We seek the pressure at which the lattice parameter c of Zn2CdHgS4 (P3m1) reaches 13.139 Å within 0.020 Å, using calculations with PBE in VASP 6.6.1. The accessible settings are limited to 0, 2, 4, 6 and 8 GPa.

The calculation at 0 GPa comes first and gives 13.328 Å. Because pressure usually shortens the lattice parameters, a value that is too high calls for 4 GPa. This gives 13.147 Å. This is within tolerance of the target, and the search ends.